Adjusting strain along [0001] under uniaxial stress to reach a chosen transverse strain in HfV4C3 (P6_3/mmc)

Task: set the strain along [0001] under uniaxial stress so that the transverse strain of HfV4C3 (P6_3/mmc) is −0.36 %, within 0.04 %. Method: PET-MAD-S 1.6. Program: UPET. The available settings are -2, -1, +1 and +2 %. No other setting can be run.

Run 1 is at −1 %. It gives 0.20 %.

The value is too high. We know that a crystal that is stretched in one direction usually shrinks across it. So we move to +2 %. The result is −0.37 %.

This matches −0.36 % within the tolerance. The search stops after two runs.

An interpolation between runs gives about +1.95 % for exactly −0.36 %.